This record asks which of 8 crystals of space group P4_12_12 has a band gap of 3.30 eV, to within 0.10 eV. The band gap is calculated for one candidate at a time with r2SCAN in VASP. Geometry relaxation was done separately with PBEsol, and the resulting structures were used as they stood.

For reference, the mean atomic mass of every candidate is given below.

| candidate | mean atomic mass (u) |
|---|---|
| GeO2 | 34.88 |
| TeO2 | 53.20 |
| CO2 | 14.67 |
| LiGaO2 | 27.17 |
| LiInO2 | 38.44 |
| SiO2 | 20.03 |
| SnF2 | 52.24 |
| LiScO2 | 20.97 |

Earlier results for crystals of space group P4_12_12 show that those with a higher mean atomic mass mostly have a smaller band gap, and this guided the choice of candidates.

The search begins with SnF2, whose band gap comes out at 3.56 eV.

With the result too high, the next choice is TeO2, which has a higher mean atomic mass (53.20 u). The calculation gives 3.27 eV.

As this is close enough to the target of 3.30 eV, no further crystals were examined.